We wanted to find the biaxial strain in the (0001) plane at which AlBiO3 (R3m) had an in-plane stress of −10.2 GPa, give or take 0.9 GPa. For that we ran revTPSS in VASP. Only the settings -2.4, -1.2, +1.2 and +2.4 % are admissible for the calculations.

We started at −1.2 % and got −4.9 GPa.

At this point the value was too high. We knew that more stretching needs more tensile stress, so we moved to −2.4 %, which gave −10.5 GPa.

That landed within the tolerance, which ended the search.